This entry determines, by PET-OMAD-S calculations in UPET, the thickness of a film with (001) faces at which AgP2 (P2_1/c) attains a mean nearest-neighbour distance of 2.254 Å within 0.002 Å. I can only run calculations at the following settings: 3.6, 7.1, 10.7 and 14.2 Å.

The first run, at 7.1 Å, gives 2.237 Å. This lies too low, but from one point I cannot tell which way the setting should move. A second run at 14.2 Å gives 2.261 Å. I choose 10.7 Å next, a setting between 7.1 Å and 14.2 Å, whose results enclose the target. It yields 2.254 Å. This meets the target of 2.254 Å within the tolerance, so no further run is needed.